At which strain along [001] under uniaxial stress the density of MnGe4Te3Se2 (I4mm) comes to 5.818 g/cm³, within 0.007 g/cm³, is settled here by calculations with PBE in VASP. Within this work, runs are possible at -1, 0, +1 and +2 % and at no other settings.

Starting at 0 %, the calculation gives 5.863 g/cm³. It is known that stretching a crystal usually lowers its density. With the present value too high, the next run therefore uses +2 %, which yields 5.767 g/cm³. According to a linear estimate from the last two runs, the target lies near +0.9 %. The closest available setting, +1 %, gives 5.814 g/cm³. With this value inside the tolerance, the search is complete after three runs.